To find the share of Te replaced by S at which Bi2Te2Se (P2/m) has a volume per atom of 29.5 Å³ within 0.3 Å³, runs at several settings are calculated with MACE-MPA-0+D3(BJ) in MACE. Calculations are available only at 0, 25, 50, 75 and 100 %.

The search begins at 75 %, which gives 28.0 Å³. This is below the target. One run does not show which way to go, so a second run is made at 100 %. It gives 26.5 Å³. A straight line through the last two runs reaches the target at about 50 %. The nearest available setting is 50 %, which gives 29.4 Å³. Since the value is now within the tolerance, no further runs are needed. The search took three runs in all.